Screening films with (110) faces for a target electron affinity

This search looks for a crystal with an electron affinity of 3.134 eV, within 0.090 eV, among 14 films with (110) faces. Each candidate is calculated separately with HSE06@PBE as implemented in GPAW 26.7.0. The calculations used structures previously relaxed with r2SCAN. Values of band gap for the candidates, as obtained in earlier calculations, are collected below.

| candidate | crystal structure | film | band gap (eV) |
|---|---|---|---|
| SiGe(110) | zinc blende | 11.8 Å, H-capped | 1.6 |
| Ba2YNbO6(110) | Fm-3m | 6.0 Å | 3.7 |
| AlPO4(110) | C222_1 | 10.2 Å | 7.2 |
| CdSnP2(110) | I-42d | 4.2 Å | 2.0 |
| Si3Ge(110) | Cmcm | 6.3 Å, H-capped | 2.0 |
| LiMgAs(110) | half-Heusler | 4.4 Å | 2.3 |
| Zn2CdS3(110) | Cmc2_1 | 17.5 Å | 3.1 |
| ZrSiO4(110) | I4_1/amd | 7.0 Å | 6.2 |
| Rb2ICl(110) | P4/mmm | 5.8 Å | 4.6 |
| BAs(110) | zinc blende | 11.8 Å | 0.9 |
| LuPO4(110) | I4_1/amd | 9.6 Å | 6.5 |
| BeSe(110) | zinc blende | 3.7 Å | 4.5 |
| SiO2(110) | C222_1 | 4.4 Å | 7.5 |
| BaSe(110) | rock salt | 9.3 Å | 2.8 |

Earlier results show that for films with (110) faces the electron affinity is mostly smaller when the band gap is larger. The choice of candidates follows this trend.

1. The first candidate is AlPO4(110), with a calculated electron affinity of 2.277 eV.
2. Since the value falls short of the target, the search moves to a smaller band gap and takes Rb2ICl(110) (4.6 eV). Its result is 1.416 eV.
3. For Rb2ICl(110), the result departs from the target instead of approaching it. This indicates that the band gap does not account for everything. The search continues nonetheless. As the result lies below the target, BAs(110) is chosen next for its smaller band gap of 0.9 eV. It yields 4.537 eV.
4. From the last two results, a linear estimate locates the target at a band gap of about 2.6 eV. BaSe(110), at 2.8 eV, is the closest candidate left and gives 1.730 eV.
5. The result is too low. The next candidate therefore has a smaller band gap: SiGe(110), at 1.6 eV, which gives 3.196 eV.

The result agrees with the target of 3.134 eV within the tolerance, and this crystal is therefore the one that was sought.